The question is which of 11 crystals of two elements has a Young's modulus of 125.6 GPa, within 4.0 GPa. The Young's modulus is calculated one candidate at a time with revPBE in GPAW.

For each candidate, the volume per atom is already available from earlier calculations. These values are collected in the following table.

| candidate | volume per atom (Å³) |
|---|---|
| Si5Ge3 (P-43m) | 22.0 |
| PbS (rock salt) | 27.7 |
| Mg2Pt (antifluorite) | 21.1 |
| ZnO (rock salt) | 10.4 |
| Si3Ge (P-4m2) | 21.6 |
| MgO (wurtzite) | 12.5 |
| TiCo (CsCl type) | 13.6 |
| SiGe7 (P-43m) | 23.9 |
| PbTe (rock salt) | 36.2 |
| ScBi (rock salt) | 28.0 |
| SiGe (wurtzite) | 22.4 |

Within crystals of two elements, the volumes per atom and Young's moduli from earlier results mostly move in opposite directions. A larger volume per atom thus points to a lower Young's modulus. This guides which candidate is tried next.

1. Candidate one is SiGe7. Its calculated Young's modulus is 102.9 GPa.
2. Too low, so we move to a smaller volume per atom. The candidate is Mg2Pt, at 21.1 Å³. The calculation yields 65.8 GPa.
3. Mg2Pt does not follow the rule of thumb. Its result lies further from the target, so other factors besides volume per atom matter. Since the value is too low, the next candidate should have a smaller volume per atom. For MgO (12.5 Å³), the result is 123.7 GPa.

This crystal meets the requirement. The search ends after three runs.